Goal: a mean nearest-neighbour distance of 2.59 Å for TaCo2Ru (P4/mmm), within 0.01 Å, by choice of shear strain between [001] and [110]. The runs are done with PBE in ABINIT. The calculations can be set up for the following settings and no others: 0, +1.5, +3 and +4.5 %.

A first run at 0 % returns 2.64 Å. The first result, taken at an end of the range, was too high. This leaves only one direction open. Running with +1.5 % gives 2.62 Å. The step helped but was too small. At +4.5 % the result is 2.59 Å. The result lies within the tolerance, and the target of 2.59 Å is met after three runs.

The following table summarizes every run in the order in which it was performed.

| strain (%) | mean nearest-neighbour distance (Å) |
|---|---|
| 0 | 2.64 |
| 1.5 | 2.62 |
| 4.5 | 2.59 |